The aim is to find, among 13 crystals of four elements, a crystal whose Debye temperature is within 20.0 K of 688.4 K. Each candidate is calculated in turn with MACE-MPA-0 in MACE 0.3.16. For all candidates, the mean atomic mass is known beforehand and listed below.

```
candidate             mean atomic mass (u)
Si4GeSnC2 (I-4)                       41.0
ZnSiSbP (I2_12_12_1)                  61.5
BaSc2HfO6 (Pmc2_1)                    50.2
MnGe3TeSe3 (P4/mmm)                   79.7
TiCo2PdSi8 (P4/mmm)                   41.4
Ba2TaSbO6 (P4/mmm)                    67.3
BaSrGe2O6 (Fm-3m)                     46.6
Mg2Zn3Se4S (R3m)                      59.3
LaYAl2O6 (P4/mmm)                     37.8
Si3GeSnC5 (C222_1)                    33.6
PtRu3Si3Ge (Pm)                       81.9
ZrHfV2N4 (P4/mmm)                     53.5
AlGaPN (Cm)                           35.4
```

Earlier results for crystals of four elements show that those with a higher mean atomic mass mostly have a lower Debye temperature, which guides the choice.

1. First, Si4GeSnC2 is calculated, giving 336.1 K.
2. Since the result is too low, we turn to a lower mean atomic mass and take Si3GeSnC5 (33.6 u). It gives 705.5 K.

It is thus the crystal sought, identified after two runs.